Identification of a crystal with a prescribed ionisation energy among films that contain gallium

An ionisation energy of 5.77 eV, within 0.04 eV, is sought among 9 films that contain gallium. For this purpose, the candidates are calculated individually with Quantum ESPRESSO 7.5 at the PBE level.

The following table lists the band gap of the candidates as determined in earlier calculations.

```
candidate         crystal structure                    film  band gap (eV)
GaP(11-20)                 wurtzite                   3.9 Å            2.0
Al3Ga2As3P2(100)               Imm2                   4.0 Å            1.9
Al2GaIn2Sb5(100)               Imm2                   6.8 Å            0.3
AlGa2N3(11-20)                 P3m1                   6.4 Å            1.8
Ga3AlN4(11-20)                 P3m1                   6.4 Å            1.9
GaInAsP(100)                 Pmn2_1                   8.3 Å            1.2
GaAs(110)               zinc blende                   8.2 Å            1.1
GaInN2(11-20)                     –  7 Å, Ga at the surface            0.8
GaCuO2(11-20)              P6_3/mmc                   4.5 Å            0.6
```

Among films that contain gallium, earlier results indicate that the ionisation energy is mostly higher where the band gap is larger. This trend was used in selecting candidates.

For GaAs(110), the first candidate, the ionisation energy is calculated to be 4.95 eV. A crystal with a larger band gap is required because the result lies below the target. GaP(11-20), with a band gap of 2.0 eV, is calculated next and gives 5.78 eV. This is within the tolerance of the target, 5.77 eV, and this crystal is therefore identified as the one sought. The search ended after two runs.